A crystal with a target density from a set of crystals of space group Pmm2

We screen 11 crystals of space group Pmm2 for a density of 18.0 g/cm³, within 0.3 g/cm³, calculating one candidate after another with r2SCAN in the unnamed plane-wave code. Known values of the mean atomic mass for the candidates:

```
candidate,mean atomic mass (u)
Al2In2P3N,48.8
TaMoN2,76.2
KLaHf2O6,63.1
GaIn3Sb4,112.7
CuIrW2,155.9
ZnCd2Pd,99.2
TiTaCN,63.7
AgPtMo2,123.7
VMoN2,43.7
AlGaAsN,46.4
NbMoN2,54.2
```

For crystals of space group Pmm2, earlier results show mean atomic masses and densities rising together in most cases, and the choice of candidates follows this. The density of Al2In2P3N, the first candidate, comes out as 4.1 g/cm³. Since the value falls short of the target, CuIrW2 follows, with a higher mean atomic mass (155.9 u) and a result of 18.0 g/cm³. This is within tolerance of the target, 18.0 g/cm³, so this crystal is the one sought. The search took two runs.